Looking through niobium-doped crystals for a given maximum gap near the Fermi level

This section describes a search among 11 niobium-doped crystals for a maximum gap near the Fermi level of 1.194 eV, allowing 0.020 eV. Candidates are calculated one at a time with GFN1-xTB in tblite 0.8.0.

The table below lists the change in volume per atom of each candidate, as known from earlier calculations.

<table>
<tr><th>candidate</th><th>crystal structure</th><th>defect</th><th>change in volume (%)</th></tr>
<tr><td>W3SeS5</td><td>Cm</td><td>Nb-doped, cell of 27 atoms</td><td>-1.079</td></tr>
<tr><td>WSe2</td><td>P6_3/mmc</td><td>Nb-doped, cell of 24 atoms</td><td>-1.396</td></tr>
<tr><td>WMo3Se8</td><td>Pmm2</td><td>Nb-doped, cell of 24 atoms</td><td>-2.837</td></tr>
<tr><td>WMoSeS3</td><td>P3m1</td><td>Nb-doped, cell of 24 atoms</td><td>-0.698</td></tr>
<tr><td>WMoS4</td><td>P-6m2</td><td>Nb-doped, +2% biaxial strain in the (0001) plane, cell of 24 atoms</td><td>-0.632</td></tr>
<tr><td>MoS2</td><td>P6_3/mmc</td><td>Nb-doped, +1.5% biaxial strain in the (0001) plane, cell of 24 atoms</td><td>-0.995</td></tr>
<tr><td>W2MoS6</td><td>Cm</td><td>Nb-doped, cell of 36 atoms</td><td>-0.837</td></tr>
<tr><td>WMoSe4</td><td>P-6m2</td><td>Nb-doped, −1.2% biaxial strain in the (0001) plane, cell of 24 atoms</td><td>-1.487</td></tr>
<tr><td>WSeS</td><td>P6_3mc</td><td>Nb-doped, cell of 24 atoms</td><td>-1.195</td></tr>
<tr><td>WS2</td><td>P6_3/mmc</td><td>Nb-doped, cell of 24 atoms</td><td>-0.845</td></tr>
<tr><td>W3MoS8</td><td>Pmm2</td><td>Nb-doped, cell of 24 atoms</td><td>-0.625</td></tr>
</table>

We know from earlier results that, within niobium-doped crystals, a larger change in volume per atom usually comes with a larger maximum gap near the Fermi level, and we let this guide the choice. Our first calculation is for Nb-doped WSe2, and the result is 1.029 eV. This is too low, so the next candidate should have a larger change in volume per atom. We take Nb-doped W2MoS6, with a change in volume per atom of -0.837 %, and obtain 1.383 eV. The linear estimate from the last two results is a change in volume per atom of about -1.135 %. Among the remaining crystals, Nb-doped W3SeS5, with -1.079 %, is nearest, and its value is 1.339 eV. We are above the target, so a crystal with a smaller change in volume per atom comes next. For Nb-doped WSeS, with -1.195 %, the value is 1.181 eV. The result agrees with the target within the tolerance, so the search ends with this crystal.